The transverse speed of sound of SiS2 (I-42d) depends on the share of S replaced by Se. Using PBE in GPAW 26.7.0, we search for the setting that brings it to 2.10 km/s, within 0.05 km/s. Each run must use one of the following settings: 0, 25, 50, 75 and 100 %.

The first run, at 100 %, gives 1.96 km/s.

An extreme setting was tried first. Its result falls short of the target, which leaves settings on one side only. Next: 75 %, with 2.12 km/s.

This agrees with the target of 2.10 km/s within the tolerance, which concludes the search after two runs.

An interpolation between the runs places the exact value of 2.10 km/s at about 78.1 %.